### The work function of films with (100) faces that contain germanium and selection of a candidate with the target value

A crystal with a work function of 3.6 eV, within 0.1 eV, was searched for among 12 films with (100) faces that contain germanium. To this end, the work function was computed with VASP 6.6.1, using r2SCAN, for one candidate at a time. Earlier calculations provide the mean nearest-neighbour distance for every candidate. These values are given below.

| candidate | crystal structure | film | mean nearest-neighbour distance (Å) |
|---|---|---|---|
| NiPtGe2(100) | Pmn2_1 | 5.4 Å | 2.3692 |
| LaScGe(100) | I4/mmm | 6.5 Å | 2.9612 |
| NiPdGe2(100) | Pmn2_1 | 3.5 Å | 2.4416 |
| NaAlGe(100) | P4/nmm | 10.4 Å | 2.7357 |
| ZrTiSi3Ge(100) | C2 | 8.7 Å | 2.5141 |
| Ti2Ag2SiGe(100) | Pmn2_1 | 7.6 Å | 2.5459 |
| LaNi2Ge2(100) | I4/mmm | 8.3 Å | 2.4527 |
| Ti2SiGe(100) | Pmn2_1 | 9.2 Å | 2.4940 |
| SrPd2Ge2(100) | I4/mmm | 8.7 Å | 2.6220 |
| SrPtGe3(100) | I4mm | 4.5 Å | 2.6571 |
| LaPd2Ge2(100) | I4/mmm | 4.3 Å | 2.5591 |
| NiRuSiGe(100) | P2_1 | 13.9 Å | 2.3560 |

For films with (100) faces that contain germanium, earlier results indicate that the work function is mostly smaller when the mean nearest-neighbour distance is larger. This relation was applied in selecting the candidates.

The first candidate was LaNi2Ge2(100), for which a work function of 4.0 eV was obtained.

Since the value exceeded the target, SrPd2Ge2(100), with a larger mean nearest-neighbour distance of 2.6220 Å, was calculated next, yielding 3.8 eV.

According to a linear estimate, the target corresponded to a mean nearest-neighbour distance of about 2.7913 Å. The next candidate was NaAlGe(100) (2.7357 Å), which gave 3.6 eV.

With this value, the crystal sought was found, and no further candidates were examined.